From a set of 9 crystals that contain selenium, a crystal with a degree of spin polarisation near the Fermi level of 19.8 %, within 3.0 %, is to be found. For this, vdW-DF-C09 calculations in SIESTA are carried out on one candidate after another. Structural relaxation had been performed separately, with PBE+D3(BJ), before the values reported here were computed. The candidates are listed below together with their mean atomic mass, which is known in advance.

| candidate | mean atomic mass (u) |
|---|---|
| TaReSe2S2 (P3m1) | 98.2 |
| ZrVSe2S2 (Pm) | 60.7 |
| ReMoSeS3 (P3m1) | 76.2 |
| V2SeS3 (P3m1) | 46.2 |
| V2Se3S (P3m1) | 61.8 |
| ReWSeS3 (P3m1) | 90.9 |
| VAlTe2Se2 (Pm) | 81.8 |
| TaReSeS3 (P3m1) | 90.4 |
| VSn2Se6 (P-3m1) | 84.7 |

Earlier results for crystals that contain selenium show that those with a higher mean atomic mass mostly have a lower degree of spin polarisation near the Fermi level. This guides the choice of candidates.

The first candidate is ReMoSeS3, with a calculated degree of spin polarisation near the Fermi level of 6.7 %. As the value is too low, a candidate with a lower mean atomic mass is selected, namely ZrVSe2S2, with 60.7 u. Its result is 72.5 %. The result lies above the target. Moving to a higher mean atomic mass, the next candidate is V2Se3S (61.8 u), which gives 35.7 %. After three runs, the search ends without a crystal at the target of 19.8 %. The results obtained and the search rule place the expected mean atomic mass between 61.8 u and 76.2 u, but no candidate that remains untested lies in that range. The nearest value was recorded for ReMoSeS3, at 6.7 %.